## A crystal with the target maximum gap near the Fermi level among point defects in crystals that contain germanium

To find which of 14 point defects in crystals that contain germanium has a maximum gap near the Fermi level of 4.57 eV within 0.10 eV, I calculated the candidates one by one with GFN1-xTB in tblite. Each candidate's distance to the site's neighbours was already available from earlier calculations. I list them here.

```
candidate,crystal structure,defect,mean distance to neighbours (Å)
Si7Ge,R3m,"As-doped, +1% biaxial strain in the (0001) plane, cell of 32 atoms",2.47
Ge3C5,P-43m,"B-doped, cell of 64 atoms",1.75
Ge,P4_32_12,"Sb-doped, cell of 24 atoms",2.70
GeC,P3m1,"Ga-doped, cell of 30 atoms",2.07
GeC7,P-43m,"B-doped, cell of 64 atoms",1.62
Si3Ge5,P-43m,"As-doped, cell of 32 atoms",2.54
Si2Ge,P-3m1,"As-doped, cell of 24 atoms",2.51
Si3Ge4,R3m,"Sn-doped, cell of 42 atoms",2.64
Si5Ge6Sn,C2,"Sb-doped, cell of 48 atoms",2.67
Si5Ge3,P-43m,"As-doped, cell of 64 atoms",2.48
Si5GeN8,R-3m,"Sn-doped, cell of 28 atoms",2.10
GeSiC2,R3m,"In-doped, cell of 28 atoms",2.25
Si7Ge3,Cm,"Al-doped, cell of 30 atoms",2.48
Si3GeC4,P-43m,"Sb-doped, cell of 32 atoms",2.12
```

For point defects in crystals that contain germanium, earlier calculations show that the maximum gap near the Fermi level mostly falls as the distance to the site's neighbours rises: a larger distance to the site's neighbours usually comes with a smaller maximum gap near the Fermi level. This guided my choice.

Starting with B-doped Ge3C5, I obtain 2.42 eV. The value is below the target. Moving to a smaller distance to the site's neighbours, I calculated B-doped GeC7, whose distance to the site's neighbours is 1.62 Å, and found 4.62 eV. This crystal is therefore the one I was looking for.